A survey of crystals of two elements for a chosen maximum atomic spin moment

Which of 16 crystals of two elements has a maximum atomic spin moment of 1.092 μB, within 0.100 μB? To find out, the maximum atomic spin moment is calculated for one candidate at a time with PBE in ABINIT 10.8.3.

From earlier calculations, we know the density of states near the Fermi level of each candidate. The values are collected in the table below.

| candidate | structure | DOS within 0.2 eV of the Fermi level (states/eV per atom) |
|---|---|---|
| TiAu | Pmma | 0.84 |
| CoRu | R-3m | 1.40 |
| Co3Ir | Pmm2 | 1.09 |
| FeB | Pnma | 0.79 |
| CoRu | P-3m1 | 1.07 |
| CrSe | wurtzite | 0.72 |
| CoIr | NiAs type | 1.40 |
| LuRu5 | P6/mmm | 1.79 |
| NiPd | WC type | 2.03 |
| CoAg | R-3m | 1.05 |
| VFe | CsCl type | 1.16 |
| CoCu3 | Fm-3m | 1.47 |
| FeO | rock salt | 0.68 |
| Fe3Si | Cu3Au type | 0.70 |
| CoO | rock salt | 1.95 |
| Fe2Ni | cubic Laves | 0.81 |

Since earlier results for crystals of two elements show that a higher density of states near the Fermi level mostly goes with a smaller maximum atomic spin moment, the density of states near the Fermi level of each candidate serves as a guide in choosing which one to try. Our first calculation is for LuRu5, and it returns a maximum atomic spin moment of 0.354 μB. Since the value lies below the target, we turn to a crystal with a lower density of states near the Fermi level, namely CoRu (R-3m) with 1.40 states/eV per atom, and obtain 1.143 μB. This is within the tolerance around the target of 1.092 μB, so the crystal sought has been found.